I searched for the biaxial strain in the (0001) plane at which the mean nearest-neighbour distance of Fe5NiO8 (R-3m) is 1.977 Å, give or take 0.001 Å, using PET-OMat-S in UPET. Only -0.5, 0, +0.5 and +1 % are available as settings for these runs.

The first run, at 0 %, gave 1.981 Å.

With the current value too high, and given that stretching a crystal usually moves its atoms apart, the sensible next step was -0.5 %. It produced 1.977 Å. Since that falls inside the tolerance, no further runs were needed. In total it took two runs.